For NiRu2 (P-3m1), the lattice parameter a is to be brought to 2.6590 Å, within 0.0010 Å, by varying the share of Ru replaced by Co. Calculations with PET-OMat-S in UPET supply the values. Results can be obtained at 0, 5.56, 12.5 and 25 %, but not at intermediate settings.

The first run, at 5.56 %, gives 2.6484 Å.

The value is below the target, but the direction of change is not yet known. At 25 %, a second run gives 2.6308 Å.

The last step went the wrong way. The next run is therefore at 0 %, on the other side, and gives 2.6587 Å.

With the target at 2.6590 Å, the result falls within the tolerance. The search therefore stops.